For TaNbN2 (P-6m2), we are looking for the strain along [0001] under uniaxial stress that gives a density of 11.46 g/cm³ within 0.02 g/cm³. Each run is a PBE calculation in VASP. For now, the set of settings we can run is limited to -2, -1, 0, +1 and +2 %.

The first run, at -2 %, gives 11.61 g/cm³. So far the result is too high. Since stretching a crystal usually lowers its density, we moved to 0 % next, and that gave 11.45 g/cm³.

That is within the tolerance, so the search ends here after two runs. If we interpolate between the runs, a value of exactly 11.46 g/cm³ corresponds to about -0.13 %.